The question addressed was at which strain along [001] under uniaxial stress the minimum direct gap of V2ZnO6 (C2/m) attains 2.30 eV, within 0.01 eV. It was answered by vdW-DF-cx calculations performed with SIESTA 5.4.2. The geometries used were obtained from a preceding relaxation with r2SCAN. No runs can be carried out except at -2, -1, 0, +1 and +2 %.

The search was started at +1 %. The result was 2.33 eV. With the value above the target and only one run available, a second point was required. At −1 %, 2.27 eV was obtained. A linear estimate from the two most recent runs gives about 0.0 %. Since 0 % is the nearest available setting, it was used. The result was 2.30 eV. The target of 2.30 eV is thus met within the tolerance, and the search is ended after three runs.